Problem: at which biaxial strain in the (111) plane does the band gap of BaSnO3 (cubic perovskite) reach 0.431 eV, to within 0.030 eV? This is answered by calculations with PW91 in SIESTA. The crystal structures had previously been relaxed with PBEsol. The available settings are -2, -1, 0, +1 and +2 %. Runs cannot be performed anywhere else.

We start at 0 % and obtain 0.618 eV. This is too high, and one run does not show which way to go, so a second run is made at -1 %. It gives 0.772 eV. A linear estimate from the last two runs puts the target near +1.2 %. We take the closest setting, +1 %, and obtain 0.427 eV. This falls within the tolerance, which ends the search.